Tuning the volume per atom of Al5SbAs4 (I-4m2) by varying the biaxial strain in the (001) plane

A value of the biaxial strain in the (001) plane is looked for at which the volume per atom of Al5SbAs4 (I-4m2) lies within 0.020 Å³ of 23.889 Å³. The calculations are done in CP2K with PBE+D3(BJ). It should be kept in mind that runs are possible at -1, -0.5, 0, +0.5 and +1 % and at no other settings.

The first run is made at 0 %, and a value of 24.017 Å³ is obtained. So far the result is too high. It is known that stretching a crystal usually gives it more volume. Accordingly, -0.5 % is tried next, and 23.895 Å³ is obtained. The target is therefore met within the tolerance, and the search ends here after two runs.